The task is to find, among 8 films with (111) faces, a crystal whose surface energy is 0.539 J/m² to within 0.030 J/m². The surface energy is computed with PET-MAD-S 1.6+D3(BJ) in UPET, one crystal after another.

Before starting, it helps to collect what earlier calculations tell us about the mean nearest-neighbour distance of each candidate:

| candidate | crystal structure | film | mean nearest-neighbour distance (Å) |
|---|---|---|---|
| Mg2Ge(111) | antifluorite | 14.8 Å | 2.7194 |
| CaCl2(111) | fluorite | 7.6 Å | 2.8883 |
| Cs2SnI6(111) | Fm-3m | 13.3 Å | 3.1249 |
| Ag2O(111) | Pn-3m | 10.9 Å | 2.0516 |
| Cs2SnBr6(111) | Fm-3m | 18.7 Å | 2.8801 |
| Li2Te(111) | antifluorite | 7.4 Å | 2.7385 |
| Li2S(111) | antifluorite | 6.6 Å | 2.4133 |
| SrF2(111) | fluorite | 16.9 Å | 2.4872 |

Among films with (111) faces, a larger mean nearest-neighbour distance has so far mostly gone with a lower surface energy. This guides the choice of the next candidate.

Our first candidate, Li2S(111), gives 0.589 J/m².

That is too high, so the next candidate has a larger mean nearest-neighbour distance: SrF2(111), with 2.4872 Å. It gives 0.551 J/m².

So this is the crystal we were looking for.